At which biaxial strain in the (0001) plane does the in-plane stress of YbMg2Bi2 (P-3m1) reach −2.3 GPa, within 0.2 GPa? You answer this with PBE calculations in VASP. Only the settings -2.4, -1.2, +1.2 and +2.4 % are available for runs.

The first run, at +2.4 %, gives 1.8 GPa. So far the result is too high. We know that more stretching needs more tensile stress. This tells us which side to search, and the next run uses +1.2 %, which gives 0.9 GPa. From a linear estimate, the target lies at about −3.1 %. You run the nearest setting, −2.4 %, which gives −2.2 GPa. The value is within the tolerance, and the search ends after three runs.